Problem: which of 11 crystals of space group Pnma has a volume per atom of 19.28 Å³, within 0.40 Å³? The volume per atom is calculated with MACE-MPA-0 in MACE, one candidate at a time.

Known in advance for every candidate: the mean atomic mass.

```
candidate  mean atomic mass (u)
CaRuO3                    37.83
SrZrO3                    45.37
SnSO5                     32.97
ZrAs2                     80.36
TiSi                      37.98
SnTeO5                    46.62
GaAu                     133.35
SnSeO5                    39.67
CuAsS                     56.84
BaZrS3                    64.95
LaTeCl                   100.65
```

Earlier results for crystals of space group Pnma show that those with a higher mean atomic mass mostly have a larger volume per atom. This guides the choice of the next candidate.

1. We start with SrZrO3. The result is 14.36 Å³.
2. Since the value is below the target, we move to a higher mean atomic mass and take ZrAs2, whose mean atomic mass is 80.36 u. The result is 19.14 Å³.

The tolerance is met, and the search ends with this crystal.